# Selection of a crystal by electron affinity from films that contain aluminium

The question is which of 10 films that contain aluminium has an electron affinity of 3.49 eV, within 0.04 eV. The electron affinity is calculated with BLYP in VASP, one candidate at a time. All calculations start from geometries that had been relaxed with PBEsol.

For each candidate, the band gap had already been calculated. These values are as follows.

| candidate | crystal structure | film | band gap (eV) |
|---|---|---|---|
| AlInCdO4(11-20) | R3m | 8.3 Å | 1.3 |
| Al2GaIn2P5(11-20) | R3m | 8.0 Å | 1.4 |
| GaAlN2(110) | P4/mmm | 18.6 Å | 0.7 |
| AlP(10-10) | wurtzite | 16.7 Å | 2.0 |
| AlAs(110) | – | 8 Å, As at the surface | 1.3 |
| YAlN2(11-20) | R-3m | 9.6 Å | 1.5 |
| Al2AsP(110) | – | 8 Å, P at the surface | 1.4 |
| Al2SbAs(110) | – | 8 Å, Sb at the surface | 0.6 |
| AlAuTe2(11-20) | P3m1 | 8.8 Å | 1.1 |
| Al2GaN3(010) | Imm2 | 14.1 Å | 2.3 |

Among films that contain aluminium, a larger band gap has in earlier results mostly gone with a smaller electron affinity, which served as a guide in choosing the next candidate. The initial candidate, Al2GaN3(010), has a calculated electron affinity of 3.04 eV. The value being too low, the search turns to AlP(10-10), which has a smaller band gap (2.0 eV). Its calculated value is 3.50 eV. Its result meets the target of 3.49 eV within the tolerance, which identifies it as the crystal sought.